At which biaxial strain in the (001) plane does the in-plane stress of TiWO4 (Pmn2_1) reach 2.30 GPa, within 0.60 GPa? This section answers the question with PBEsol calculations in CP2K 2026.2. Calculations are available only at -2, -1, +1 and +2 %.

The first run, at -2 %, gives -5.68 GPa.

It is known that more stretching needs more tensile stress. Given a result that is too low, the search continued with +1 %, which gave 2.47 GPa.

The result is close enough to 2.30 GPa to lie within the tolerance, so the search stops here.